For GaAlP2 (R3m), the density should reach 3.044 g/cm³, within 0.006 g/cm³. The task is to find the biaxial strain in the (11-20) plane at which this happens. Each run is a MACE-MPA-0 calculation in MACE 0.3.16. The calculations can only be done at 0, +1, +2 and +3 %.

At 0 %, the first run gives 3.166 g/cm³. So far the result is too high. Since stretching a crystal usually lowers its density, the next setting should be +2 %. The run with +2 % gives 3.084 g/cm³.

A linear estimate from the last two runs puts the target near +3.0 %. The closest setting I can use is +3 %. The result there is 3.043 g/cm³. This value is close enough to 3.044 g/cm³. No further runs are needed.